## Selection of a crystal with a target band gap from crystals of four elements

Which of 11 crystals of four elements has a band gap of 1.570 eV, within 0.100 eV? The candidates are calculated one by one with r2SCAN+D3(BJ) in GPAW. Prior to these calculations, all structures were relaxed with PBEsol.

For all candidates, the mean atomic mass is available beforehand. The values are as follows.

<table>
<tr><th>candidate</th><th>structure</th><th>mean atomic mass (u)</th></tr>
<tr><td>Na3LiC2O6</td><td>Cm</td><td>16</td></tr>
<tr><td>AlGaIn2As4</td><td>P3m1</td><td>78</td></tr>
<tr><td>CuAgAuSn</td><td>P3m1</td><td>122</td></tr>
<tr><td>Al2Ga2As3P</td><td>Amm2</td><td>56</td></tr>
<tr><td>AlGaInN3</td><td>P2_1</td><td>42</td></tr>
<tr><td>Mg3Cd3Se5S</td><td>P3m1</td><td>70</td></tr>
<tr><td>In2SiGeO7</td><td>Cm</td><td>40</td></tr>
<tr><td>AlGaInN3</td><td>P3m1</td><td>42</td></tr>
<tr><td>AlGa3InAs5</td><td>C2</td><td>73</td></tr>
<tr><td>AlGa4InP6</td><td>P3m1</td><td>51</td></tr>
<tr><td>Ga2In2AsP3</td><td>Pm</td><td>67</td></tr>
</table>

Within crystals of four elements, earlier results show a smaller band gap mostly accompanying a higher mean atomic mass, which guides the selection. The first candidate is AlGaInN3 (P2_1), whose band gap comes out as 2.197 eV. With the value too high, Al2Ga2As3P is chosen next for its higher mean atomic mass of 56 u. Its result is 1.613 eV. This identifies the crystal sought, after two runs.